Which of 10 crystals of space group P-3m1 has a band gap of 4.7 eV, within 0.2 eV? The band gap is calculated with r2SCAN in VASP, one candidate at a time. The crystal structures were relaxed beforehand with PBE+D3(BJ). The mean atomic mass of every candidate is already known and is listed below.

| candidate | mean atomic mass (u) |
|---|---|
| ZrP2H2O6 | 22.8 |
| Mg2H2O3 | 14.1 |
| Hf2Pt3Se10 | 115.5 |
| Zr2Pt3Se10 | 103.8 |
| Sc2Zn2S5 | 42.3 |
| Ti2Pt3Se10 | 98.0 |
| VAg2F6 | 42.3 |
| PtSn2S6 | 69.4 |
| TaSn2S6 | 67.9 |
| In4PbTe7 | 130.0 |

For crystals of space group P-3m1, earlier results link a higher mean atomic mass to a smaller band gap in most cases. Candidates are chosen with this in mind.

1. The calculation for TaSn2S6 comes first and yields 0.0 eV.
2. The value is too low. The candidate Mg2H2O3 has a lower mean atomic mass, 14.1 u, and its result is 4.7 eV.

The crystal meets the criterion, so no further candidate is needed. Total: two runs.